We look for the biaxial strain in the (0001) plane that brings the electronic permittivity of Al5GaAs3P3 (P3m1) to 8.088 (tolerance 0.009), calculating with r2SCAN in the unnamed plane-wave code. The calculations can be run at -2, -1, 0, +1 and +2 % and at no other settings.

The first run, at 0 %, gives 8.144.

Too high, but one run alone gives no direction. A second run at +1 % gives 8.206.

A straight line through the last two runs reaches the target at about -0.9 %. The nearest available setting is -1 %, which gives 8.104.

Not far enough yet. Going further, to -2 %, gives 8.082.

That is close enough to the target of 8.088, and no further runs are needed.

Between the runs, exactly 8.088 corresponds to about -1.73 %.